# Searching crystals that contain potassium for a chosen maximum zone-centre phonon frequency without LO shift

Which of 14 crystals that contain potassium has a maximum zone-centre phonon frequency without LO shift of 862 cm⁻¹, within 30 cm⁻¹? The maximum zone-centre phonon frequency without LO shift is calculated with PET-MAD-S 1.6 in UPET 0.3.1, one candidate at a time.

Previous work has computed the bulk modulus for each candidate. The table collects these values.

```
candidate,structure,bulk modulus (GPa)
CsKTeCl6,F-43m,12.76
CsKCa2As2,Pmmm,25.02
K2ZrWO6,P4/mmm,159.26
KYCdN2,P-4m2,42.68
K4GeCS6,P-62m,22.09
KSr2AsI2,P-6m2,22.77
KPtF3,cubic perovskite,86.15
KSc2AgTe4,P2/m,36.42
KTlI2,P-3m1,13.13
KInSn,half-Heusler,26.39
KSbSe2,P2/c,15.65
KAgI2,P-3m1,21.52
KSnP,P6_3mc,30.86
KLuF4,R-3m,59.46
```

Past calculations on crystals that contain potassium point to a trend. A higher bulk modulus mostly comes with a higher maximum zone-centre phonon frequency without LO shift. This guides the choice of candidates.

Starting with KAgI2, we get 136 cm⁻¹. That is too low, so the next candidate should have a higher bulk modulus. The choice is K2ZrWO6, whose bulk modulus is 159.26 GPa. It gives 859 cm⁻¹. It lies within the tolerance, so this is the crystal that was sought. The search took two runs.